## The transverse speed of sound of crystals that contain selenium and the selection of a candidate

Among 10 crystals that contain selenium, the aim is to find one with a transverse speed of sound of 2.733 km/s, within 0.090 km/s, calculating one candidate at a time with GFN1-xTB in tblite.

The table below lists the mean nearest-neighbour distance of each candidate, taken from earlier calculations.

```
candidate     structure  mean nearest-neighbour distance (Å)
ZrSe2            P2_1/c                               2.6620
ZrSe2            Pca2_1                               2.6598
Nb2Mo2SeS5           Pm                               2.5050
Be6TeSe5             Cm                               2.2400
BeSe        zinc blende                               2.2273
Zr3HfSe7S            C2                               2.5874
Be6Te5Se             Cm                               2.3384
HfW3Se8              P1                               2.5392
Nb4Se3             R-3m                               2.6485
Ti3SeS2           P-6m2                               2.5608
```

Earlier results for crystals that contain selenium show that those with a larger mean nearest-neighbour distance mostly have a lower transverse speed of sound. This guides the choice among the candidates.

1. The first candidate is Be6TeSe5, with a transverse speed of sound of 3.847 km/s.
2. To bring the value down, the next candidate is Nb2Mo2SeS5, whose mean nearest-neighbour distance is larger at 2.5050 Å. The result is 2.772 km/s.

With this result inside the tolerance, the search among crystals ends after two runs.